# Adjusting biaxial strain in the (0001) plane to reach a chosen density in Al6P5N (P31m)

For Al6P5N (P31m), I searched for the biaxial strain in the (0001) plane that brings the density to 2.47 g/cm³ ± 0.01 g/cm³. All runs used PBE in SIESTA 5.4.2. In this setup, runs are possible only at -1.2, 0, +1.2 and +2.4 %.

I began with a run at 0 %, which gave 2.42 g/cm³.

The value so far is too low. Since stretching a crystal usually lowers its density, I moved to −1.2 %, which gave 2.47 g/cm³.

The result lies within the tolerance of the target, so no further runs are needed.